## Finding the biaxial strain in the (100) plane that gives TiSnPb2O6 (Pmm2) the wanted volume per atom

The task here is to find the biaxial strain in the (100) plane at which TiSnPb2O6 (Pmm2) has a volume per atom of 13.948 Å³, allowing 0.030 Å³ either way. The calculations use PBE in VASP. For this question, I am limited to -1.5, -0.75, 0, +0.75 and +1.5 %.

I begin at 0 %, which gives 13.809 Å³. My result is too low at this point. Since stretching a crystal usually gives it more volume, the next setting should be +0.75 %. It gives 13.936 Å³. The result is close enough to the target, so I end the search after two runs.